We search among 10 crystals of space group P4/nmm for a crystal with a Young's modulus of 35.08 GPa, within 7.00 GPa. We calculate the Young's modulus for one candidate at a time with PET-OMat-S in UPET 0.3.1. We list the volume per atom of all candidates, taken from earlier calculations, in the table below.

\begin{tabular}{lr}
\hline
candidate & volume per atom (Å³) \\
\hline
CoRuAs & 13.25 \\
AlFe2Co4Ge & 11.67 \\
KMgP & 25.40 \\
LiMgSb & 21.60 \\
RbLiSe & 27.24 \\
CaHfN2 & 15.91 \\
LiScCoH5 & 8.28 \\
ZrInCuBi & 21.29 \\
LaCoNiGe2 & 17.42 \\
AgPb & 24.58 \\
\hline
\end{tabular}

The choice of candidates follows a trend seen in earlier results for crystals of space group P4/nmm. In these, a larger volume per atom usually comes with a lower Young's modulus.

For LiMgSb, the first candidate, the calculation gives 44.84 GPa.

To bring the value down, we move to AgPb, which has a larger volume per atom (24.58 Å³). Its result is 39.67 GPa.

This makes it the crystal sought, and the search stops here.